At which strain along [010] under uniaxial stress does the density of CrWN2 (Pmm2) reach 11.99 g/cm³, within 0.01 g/cm³? Calculations with MACE-MPA-0 in MACE answer this. Only the values -2, -1, 0, +1 and +2 % can be sampled in the calculations.

The starting point is 0 %. It gives 12.08 g/cm³. The value is too high at this point. We moved to +1 %, since stretching a crystal usually lowers its density. The new value is 12.02 g/cm³. The value moved toward the target but did not reach it. The next run goes further, to +2 %. It gives 11.95 g/cm³. No setting meets the target. The settings +1 % and +2 % are neighbours, and the target of 11.99 g/cm³ lies between their results. Neither result is within the tolerance. The closest is +1 %, with 12.02 g/cm³. A straight line between the two results reaches the target at about +1.4 %.

Below is the full list of runs, in the order in which they were made.

| strain (%) | density (g/cm³) |
|---|---|
| 0 | 12.08 |
| 1 | 12.02 |
| 2 | 11.95 |